This entry follows a search through 13 crystals of space group I-42m for a mean nearest-neighbour distance of 2.221 Å, within 0.020 Å. Each candidate is calculated in turn with SevenNet-l3i5, using SevenNet. The mean atomic mass is already known for every candidate and is listed below.

| candidate | mean atomic mass (u) |
|---|---|
| KLaSn2O6 | 51 |
| BaAg2GeSe4 | 93 |
| ScZr2AuO6 | 52 |
| YTiAl2O6 | 29 |
| BaTiAl2O6 | 34 |
| SrZr2PbO6 | 57 |
| LaLuAl2O6 | 46 |
| LaSc2BiO6 | 53 |
| LaYGa2O6 | 46 |
| CaSc2ZrO6 | 32 |
| YScAl2O6 | 28 |
| HfSn3S8 | 66 |
| LaLuIn2O6 | 64 |

Among crystals of space group I-42m, a higher mean atomic mass has mostly gone with a larger mean nearest-neighbour distance in earlier results, and the search uses that as a guide.

1. We start with CaSc2ZrO6, which gives 2.132 Å.
2. That is too low, so next comes a crystal with a higher mean atomic mass: BaTiAl2O6, at 34 u. It gives 1.963 Å.
3. Against the rule of thumb, BaTiAl2O6 moved the result away from the target. The mean atomic mass clearly isn't the whole story, so the search goes on. Since that is too low, we pick SrZr2PbO6, whose mean atomic mass is higher at 57 u. Its result is 2.226 Å.

This is the crystal the search was after, found after three runs.